Which biaxial strain in the (001) plane gives ZrHf2TiO8 (P-4m2) a density of 6.531 g/cm³? The tolerance is 0.006 g/cm³. Runs with LDA in GPAW settle this. The permitted settings are 0, +0.8, +1.6 and +2.4 %. Runs at other settings are not possible.

The first run, at +1.6 %, gives 6.575 g/cm³. The result up to now is too high. The relevant fact is that stretching a crystal usually lowers its density. This points toward +2.4 %. At +2.4 % the value is 6.533 g/cm³. This lies within the tolerance, and the search ends.